I looked for the biaxial strain in the (0001) plane at which the volume per atom of MgAl2O4 (R3m) hits 9.22 Å³ (tolerance 0.01 Å³), using rigid-ion Morse in LAMMPS. Runs are only available at -1.5, -1, -0.5 and 0 %.

A first run at 0 % gives 9.28 Å³. So far the result is too high. Because stretching a crystal usually gives it more volume, the setting moves to -1 %, which gives 9.16 Å³.

A linear estimate from the last two runs points to about -0.50 %, so I ran the nearest setting, -0.5 %: 9.22 Å³. That meets the target of 9.22 Å³ within the tolerance, so no further runs are needed.